**Ga3InTe2Se2 (P3m1): finding the biaxial strain in the (0001) plane that gives a target band gap**

At which biaxial strain in the (0001) plane does the band gap of Ga3InTe2Se2 (P3m1) come to 0.473 eV, within 0.010 eV? This is determined here by calculations with PBE+D3(BJ), carried out in VASP 6.6.1. Only the settings -2.4, -1.6, -0.8 and 0 % were available for the runs.

At 0 %, the first calculation gives a value of 0.355 eV. The opening run sat at one end of the available settings, and the value it produced was too low. The remaining candidates all lie on one side, so −1.6 % comes next. Its result is 0.570 eV.

A linear estimate from the last two results places the target near −0.88 %, so the next run is at −0.8 %, the closest available setting. It yields 0.467 eV. This meets the target of 0.473 eV within the tolerance, so the search stops after three runs.